# Reaching a target strain normal to the plane in ZrTiSn2O6 (Amm2) by varying the biaxial strain in the (001) plane

The question: at which biaxial strain in the (001) plane does the strain normal to the plane of ZrTiSn2O6 (Amm2) reach -0.8 %, within 0.2 %? Calculations with SevenNet-0 in SevenNet answer it. Runs are available only at -1.5, -0.75, +0.75 and +1.5 %.

The search starts at -1.5 %, which gives 1.6 %.

At this point the value is too high. A known fact helps here: a crystal that is stretched in a plane usually gets thinner across it. It points the search toward -0.75 %. The value for -0.75 % is 0.8 %.

Draw a straight line through the last two results. It meets the target near +0.75 %. We run the nearest setting, +0.75 %, and get -0.7 %.

This meets the target within the tolerance. The search took three runs.